Which of the crystals of space group I-4 reaches a chosen minimum direct gap

We look among 12 crystals of space group I-4 for one whose minimum direct gap equals 0.8 eV to within 0.1 eV. Each candidate in turn receives a PBEsol calculation in the unnamed code. Earlier calculations give the formation energy of each candidate, as the following table lists.

```
candidate   formation energy (eV/atom)
Al5Sb4As                       -0.1762
InCu2BS4                       -0.4466
MgCdSn2P4                      -0.1963
LiAl2AgS4                      -1.0346
GaInAg2S4                      -0.4852
Be2GeSnAs4                     -0.1528
Cd2SiGeN4                      -0.3612
KAuRe2O8                       -1.4378
MgGa2GeN4                      -0.5919
GaCu2BiSe4                     -0.2697
GaAgSiSe4                      -0.4185
Zn2SiGeAs4                     -0.1502
```

The choice of the next candidate follows a trend seen in earlier results for crystals of space group I-4: a higher formation energy mostly comes with a smaller minimum direct gap. The first candidate is GaAgSiSe4, and its minimum direct gap comes out as 1.7 eV. Too high a value calls for a higher formation energy. With -0.1528 eV/atom, Be2GeSnAs4 fits, and its calculation yields 0.8 eV. The crystal therefore satisfies the condition, and the search stops here.